The task: find the biaxial strain in its plane that gives SiGe2P3 (single layer) a mean nearest-neighbour distance of 2.3234 Å, within 0.0020 Å. We use MACE-MPA-0+D3(BJ) in MACE. Only the settings 0, +1.5, +3 and +4.5 % are available for a run, and the search stays within them.

A first run at 0 % returns 2.3143 Å.

At this point the value is too low. The next run uses +1.5 %, because stretching a crystal usually moves its atoms apart, and it gives 2.3247 Å. With this value inside the tolerance, no further run is needed.